### Finding the strain along [010] under uniaxial stress at which ScAl2GaN4 (Cm) reaches a target volume per atom

The question is at which strain along [010] under uniaxial stress the volume per atom of ScAl2GaN4 (Cm) reaches 11.380 Å³, within 0.010 Å³. We answer it with r2SCAN calculations in VASP 6.6.1. Only -4.5, -3, -1.5 and 0 % are possible settings for a run here.

At 0 % the result is 11.655 Å³. The current value is too high, and stretching a crystal usually gives it more volume. So the next run uses −1.5 %. The result is 11.572 Å³. Fit a straight line to the last two results and the target lands at roughly −5.0 %. At −4.5 %, the nearest setting, we get 11.386 Å³. That lands within the tolerance around the target 11.380 Å³, and we stop.